At which pressure does the density of FeGe2 (I4/mcm) come to 8.7 g/cm³, within 0.1 g/cm³? This is determined here by calculations with MACE-MPA-0, carried out in MACE. Runs can be performed at 0, 5, 10 and 20 GPa, and at no settings in between.

The search begins at 5 GPa, with a result of 7.9 g/cm³.

At this point the result is too low. It is known that pressure raises the density. This points the search toward 20 GPa, where the value is 8.7 g/cm³. The result lies within the tolerance, and the search is complete after two runs.